A search was made among 11 films with (010) faces for an ionisation energy of 7.16 eV, within 0.09 eV, with each candidate calculated in turn using PBEsol in VASP 6.6.1. Structural relaxation had been carried out separately, with PBE, prior to these calculations. Earlier calculations had already provided the band gap for each candidate, as shown below.

```
candidate       crystal structure    film  band gap (eV)
CdSb(010)                    Pbca   8.4 Å            0.6
Li4SiGeS6(010)                 Cm  11.8 Å            2.4
AlGaSe3(010)                   Cc  10.3 Å            1.7
YSc2N3(010)                  Immm   4.7 Å            0.4
Ge3TeSeS(010)                  Cm   6.0 Å            0.6
ZnWO4(010)                   P2/c  17.5 Å            2.8
AlGaInAs3(010)               Imm2  10.4 Å            0.7
ZrO2(010)                  P2_1/c  10.5 Å            2.1
Al5SbAs3P(010)               Imm2   4.1 Å            1.3
GeSnTeS(010)                   Cm   8.4 Å            0.8
Ge2TeS(010)                    Cm   8.1 Å            0.9
```

For films with (010) faces, previous results indicated that the band gap and the ionisation energy mostly rose together, those with a larger band gap having a higher ionisation energy. This informed the selection. For YSc2N3(010), the first candidate, the calculated ionisation energy was 3.18 eV. To raise the result, a candidate with a larger band gap was selected, namely Li4SiGeS6(010) (2.4 eV). It gave 5.96 eV. As the value fell short of the target, the next candidate was ZnWO4(010), whose band gap was larger at 2.8 eV. The result was 7.22 eV. This result identified the crystal that had been sought, after three runs.